Calculations with PBE in GPAW are used to find out which biaxial strain in the (10-10) plane brings the volume per atom of MnCO3 (R-3c) to 10.440 Å³, to within 0.009 Å³. No settings other than -1.5, -1, -0.5 and 0 % can be used in the calculations.

At 0 %, the first calculation gives 10.560 Å³. Because stretching a crystal usually gives it more volume, and the value at this point is too high, it makes sense to move to −0.5 %. This run gave 10.499 Å³.

From the last two runs, a straight line would reach the target near −0.98 %. Since the nearest available setting is −1 %, the next run uses it and gives 10.438 Å³. This meets the target of 10.440 Å³ within the tolerance, and the search ends.